For CuSn3O4 (P4mm), where does the lattice parameter a hit 3.777 Å, to within 0.002 Å, as we vary the pressure? We find out with r2SCAN+rVV10 in VASP. What we have to work with is a fixed set of settings, namely 0, 1.5, 3 and 6 GPa.

The first run is at 0 GPa, and it comes out at 3.803 Å. The value so far is too high, and since pressure usually shortens the lattice parameters, the next setting to try is 1.5 GPa, which gives 3.790 Å. Following a straight line through the last two results lands us near 3.0 GPa. Running at the closest setting, 3 GPa, we get 3.778 Å. That is within the tolerance of the target, so the search stops here.